**Choosing the pressure for a desired lattice parameter a in Al6NiCu (P-6m2)**

The lattice parameter a of Al6NiCu (P-6m2) depends on the pressure, and the task is to find the setting at which it equals 4.12 Å within 0.01 Å. All calculations use MACE-MPA-0 in MACE. It should be kept in mind that the runs are restricted to the settings 0, 3, 6 and 12 GPa.

The first calculation, at 0 GPa, gives 4.27 Å. So far the value is too high. Since pressure usually shortens the lattice parameters, the next setting should lie on the side that corrects this, and 6 GPa was chosen. It gave 4.19 Å. A straight line through the last two results reaches the target at about 11.3 GPa. The nearest available setting is 12 GPa, which gives 4.12 Å. This is within the tolerance, and the search ends here after three runs.